This study addressed the pressure required for a minimum direct gap of 1.32 eV in B3AsP2 (Pmm2), within 0.01 eV. The minimum direct gap was calculated with TASK using VASP 6.6.1. The crystal structures had been relaxed with PBEsol before these calculations. Only the settings 0, 4, 8 and 16 GPa were available for the calculations.

A first calculation was performed at 0 GPa and yielded 1.49 eV.

With the first result too high at an end of the available range, all remaining candidates lay on a single side. 8 GPa was tried next and gave 1.40 eV.

Drawing a straight line through the last two points gave an estimate of about 15.1 GPa. The nearest available setting was 16 GPa, which gave 1.32 eV.

This value fell within the tolerance, so the search was concluded after three runs.